At what strain along [0001] under uniaxial stress does the volume per atom of CoPd (WC type) reach 13.53 Å³, to within 0.01 Å³? This is answered with a series of MACE-MPA-0 calculations in MACE 0.3.16. Calculations can be carried out only at -1.5, -0.75, 0, +0.75 and +1.5 %, so any answer is restricted to these settings.

Starting at 0 % gives a value of 13.45 Å³. At this point the result is too low. It is known that stretching a crystal usually gives it more volume, so the search moves to +0.75 %, obtaining 13.50 Å³. A straight line through the last two runs reaches the target at about +1.20 %. The nearest available setting is +1.5 %, which gives 13.57 Å³. As the neighbouring settings +0.75 % and +1.5 % bracket 13.53 Å³ but both miss the tolerance, the search closes without a result. The nearest value is 13.50 Å³, obtained at +0.75 %, and a straight line between the two results meets the target at approximately +1.07 %.

All runs from this workflow are summarised in the following table, in order of execution.

| strain (%) | volume per atom (Å³) |
|---|---|
| 0 | 13.45 |
| 0.75 | 13.50 |
| 1.5 | 13.57 |